The question addressed was at what biaxial strain in the (001) plane the density of SiGe (zinc blende) would be 3.898 g/cm³, with a tolerance of 0.006 g/cm³. It was answered by a series of PBE calculations in VASP. Runs were possible only at the following settings: -2.4, -1.6, -0.8 and 0 %.

Starting at 0 %, the calculation gave a value of 3.779 g/cm³.

The current value was too low, and because stretching a crystal usually lowers its density, the search turned to the side this implied. At -1.6 % the result was 3.859 g/cm³.

A straight line through the last two results reached the target at about -2.38 %. The nearest available setting was -2.4 %, which gave 3.901 g/cm³.

As this was within the tolerance, the search stopped at that point.

The following table records every run in the sequence in which it was carried out.

| strain (%) | density (g/cm³) |
|---|---|
| 0 | 3.779 |
| -1.6 | 3.859 |
| -2.4 | 3.901 |